A Fermi velocity of 7.161 ×10⁵ m/s, within 0.020 ×10⁵ m/s, was sought for ScAl3 (Cu3Au type) by varying the biaxial strain in the (001) plane. All runs were performed with PBE in GPAW. The settings available for the runs are limited to -1.5, -0.75, 0, +0.75 and +1.5 %.

A first run was made at -0.75 % and gave 7.223 ×10⁵ m/s.

As the value was too high and the direction of change was not yet known, a second run was made at 0 %. It gave 7.162 ×10⁵ m/s.

With this, the target was reached to within the tolerance after two runs in total.